For 10 crystals of space group P3m1 that contain phosphorus, PET-OMat-S calculations in UPET 0.3.1 determine the bulk modulus one crystal at a time until one matches 73.4 GPa within 1.0 GPa. From earlier calculations, the mean nearest-neighbour distance of every candidate is known:

| candidate | mean nearest-neighbour distance (Å) |
|---|---|
| Al3BiSbP | 2.552 |
| Al6As5P | 2.455 |
| AlGa2As2P | 2.433 |
| Al3Sb2P | 2.547 |
| AlIn2P3 | 2.472 |
| Ga6PN5 | 2.000 |
| Al6SbP5 | 2.407 |
| Al5InP6 | 2.399 |
| Al3SbAsP | 2.468 |
| Ca2PH | 2.534 |

This trend holds for crystals of space group P3m1 that contain phosphorus in earlier results: as the mean nearest-neighbour distance gets larger, the bulk modulus mostly gets lower. It guides which candidate comes next.

1. First, we calculate Al6As5P and obtain 69.6 GPa.
2. That is too low, so the next candidate has a smaller mean nearest-neighbour distance: AlGa2As2P, at 2.433 Å. It gives 66.3 GPa.
3. Against the rule of thumb, AlGa2As2P lands further from the target. The mean nearest-neighbour distance alone does not decide the outcome. Since the value is too low, we move to a smaller mean nearest-neighbour distance and calculate Al5InP6 (2.399 Å), which yields 76.7 GPa.
4. A straight line through the last two results puts the target at a mean nearest-neighbour distance of about 2.410 Å. Among the remaining candidates, Al6SbP5 comes nearest (2.407 Å), and it gives 73.3 GPa.

With this result inside the tolerance, the search is complete.